The target was a uniaxial stress of -0.5 GPa for TiAl (P4/mmm), with a tolerance of 0.1 GPa, and the setting to find was the strain along [001] under uniaxial stress. All runs used LDA in CP2K. The set of settings open to calculation was -1, -0.5, +0.5 and +1 %, and nothing else.

The first run, at +0.5 %, gave 0.6 GPa.

The result so far was too high, and more stretching needs more tensile stress. That pointed to -1 % as the next setting, which gave -1.1 GPa.

A straight line through the last two runs reached the target at about -0.47 %. The nearest available setting was -0.5 %, which gave -0.6 GPa.

The result was within the tolerance, which ended the search after three runs.